The question is at which thickness of a film with (0001) faces the band gap of SiO2 (P3_221) comes to 3.51 eV to within 0.01 eV. It is answered by calculations with PBE in Quantum ESPRESSO. The available settings are limited to 5.5, 7.4, 9.2 and 11 Å, and each run uses one of these.

Starting at 5.5 Å, the calculation yields 3.42 eV. Since the result at the extreme setting was already too low, the search continues on the one remaining side with 7.4 Å, which gives 3.51 eV. This meets the target of 3.51 eV within the tolerance, and the search stops here.